# Finding the shear strain between [11-20] and [1-100] that gives Sc4AlN5 (R-3m) a wanted mean nearest-neighbour distance

The task: find the shear strain between [11-20] and [1-100] at which Sc4AlN5 (R-3m) has a mean nearest-neighbour distance of 2.1907 Å, to within 0.0010 Å. Each run is a PBE calculation in VASP. The choice is limited to 0, +1.2, +2.4 and +3.6 %, the only settings at which runs can be made.

Start with 0 %: the result is 2.2090 Å.

The first result, taken at an end of the range, was too high. That leaves settings on one side only, so we go on with +2.4 %, which yields 2.1914 Å. This is within the tolerance, so the search stops here.